**Selecting crystals of space group Cmmm by formation energy**

This entry seeks, among 8 crystals of space group Cmmm, one with a formation energy of -0.38 eV/atom, within 0.09 eV/atom. The formation energy is calculated for one candidate at a time with PBE in VASP 6.6.1. The table lists the mean nearest-neighbour distance for each candidate, known from earlier calculations.

```
candidate  mean nearest-neighbour distance (Å)
BiSbTe2O2                               2.4756
TaNbSi2                                 2.5973
Co3WSi8                                 2.3331
NbInS2O2                                2.1746
NiCu                                    2.4614
NbWO4                                   2.0092
TiMnO4                                  1.9191
Zr2TiSiO8                               1.9041
```

Among crystals of space group Cmmm, a larger mean nearest-neighbour distance has mostly gone with a higher formation energy in earlier results, and the search uses this to choose.

A first calculation, for Zr2TiSiO8, yields -3.01 eV/atom. With the result too low, BiSbTe2O2 is chosen for its larger mean nearest-neighbour distance of 2.4756 Å. It returns -0.51 eV/atom. Since the result falls short of the target, TaNbSi2 follows, its mean nearest-neighbour distance being larger at 2.5973 Å. The result is -0.28 eV/atom. After three runs, the search ends without a match. The guiding rule and the values obtained place the mean nearest-neighbour distance of the wanted crystal between 2.4756 Å and 2.5973 Å, yet no candidate left untried has a value in this interval. Closest was TaNbSi2, with -0.28 eV/atom.